For CuPt (R-3m), the strain along [0001] under uniaxial stress giving a minimum optical phonon frequency of 87.58 cm⁻¹ within 0.80 cm⁻¹ is located by calculations with EAM in LAMMPS 22 Jul 2025. Calculations are available only at the following settings: 0, +1.5, +3 and +4.5 %.

Starting at 0 %, the calculation returns 93.21 cm⁻¹. The first run used the extreme setting at one end of the available range, and its value was already too high. Only settings on one side of it could therefore bring the value down, and the next run used +3 %, which gave 82.51 cm⁻¹.

From a straight line through the two latest runs, the target lies at about +1.6 %. The nearest setting available is +1.5 %. It gives 87.72 cm⁻¹. This is within the tolerance, and the search was stopped after three runs.